# TaNbW2Mo2 (Amm2): search over biaxial strain in the (100) plane for a target strain normal to the plane

Calculations with MACE-MPA-0 in MACE were used to find the biaxial strain in the (100) plane that brought the strain normal to the plane of TaNbW2Mo2 (Amm2) to 0.58 %, within 0.10 %. The runs were limited to -1.6, -0.8, +0.8 and +1.6 %. No other settings were possible.

Started at +0.8 %. Result: -0.60 %. Since the value was too low and a crystal that is stretched in a plane usually gets thinner across it, the setting was moved to -1.6 %. That run gave 1.28 %. A linear estimate placed the target at about -0.71 %. The run was made at -0.8 % instead, as the nearest possible setting, and gave 0.62 %. This result was close enough to the target of 0.58 %, within the tolerance, and the search was finished.